The aim is to find which of 16 crystals that contain sulfur has a band gap of 1.9 eV, within 0.2 eV. The band gap is calculated with GLLB-SC in GPAW 26.7.0, one candidate at a time. The crystal structures were relaxed beforehand with a different method, HSE06+D3. The following table gives the known mean atomic mass of every candidate.

```
candidate         mean atomic mass (u)
HC5SIO (P2_1/c)                  26.22
CS2 (rutile)                     25.38
PtS2 (CdI2 type)                 86.40
ZrS3 (P2_1/m)                    46.85
MoS2 (P6_3/mmc)                  53.36
SnS2 (CdI2 type)                 60.94
SO2 (Aea2)                       21.35
W2TeSe2S (P3m1)                 114.21
SiS2 (CdI2 type)                 30.74
CS2 (P4_2/mnm)                   25.38
HgS (P3_221)                    116.33
ZrSeS (P1)                       67.42
SiS2 (P2_1/c)                    30.74
CS2 (Cmce)                       25.38
GeSeS (P2_1/c)                   61.22
Zr3SeS5 (R3)                     56.99
```

Earlier results for crystals that contain sulfur show that those with a higher mean atomic mass mostly have a smaller band gap. This guides the choice of candidates.

The search begins with SiS2 (P2_1/c), and the calculation gives 5.5 eV.

Since the result is above the target, a crystal with a higher mean atomic mass is chosen next. This is W2TeSe2S, whose mean atomic mass is 114.21 u, and its result is 1.0 eV.

A linear estimate from the last two results suggests a mean atomic mass of roughly 97.52 u. The closest remaining candidate is PtS2 (86.40 u), which yields 1.0 eV.

The result lies below the target, so the search turns to ZrSeS, whose mean atomic mass of 67.42 u is lower. Its calculated value is 1.6 eV.

The last two results, joined by a straight line, indicate a mean atomic mass of about 57.93 u. The next candidate is therefore Zr3SeS5, whose mean atomic mass of 56.99 u is closest, and the calculation gives 2.0 eV.

That result is within the tolerance, so this is the crystal that was sought.